A crystal with an elastic constant C13 of 213 GPa within 2 GPa is sought among 9 crystals of space group R-3m that contain molybdenum. The calculations, performed one candidate at a time, employ EAM in LAMMPS. The following table gives the mean nearest-neighbour distance of the candidates, taken from previous calculations.

| candidate | mean nearest-neighbour distance (Å) |
|---|---|
| Ta2Mo3 | 2.738 |
| Ti3Mo2 | 2.763 |
| TiMo3 | 2.746 |
| TiTaW2Mo4 | 2.751 |
| TaW6Mo | 2.753 |
| ZrTaW2Mo4 | 2.746 |
| W2Mo5 | 2.725 |
| Ta3Mo2 | 2.760 |
| Ta2W4Mo | 2.732 |

The choice of the next candidate is informed by earlier results for crystals of space group R-3m that contain molybdenum, in which the elastic constant C13 tends to be lower where the mean nearest-neighbour distance is larger.

1. Calculation of the elastic constant C13 of Ti3Mo2, the first candidate, gives 79 GPa.
2. The result being too low, the search proceeds to W2Mo5, whose mean nearest-neighbour distance of 2.725 Å is smaller. It returns 212 GPa.

Accordingly, this is the crystal in question, and the search ends here.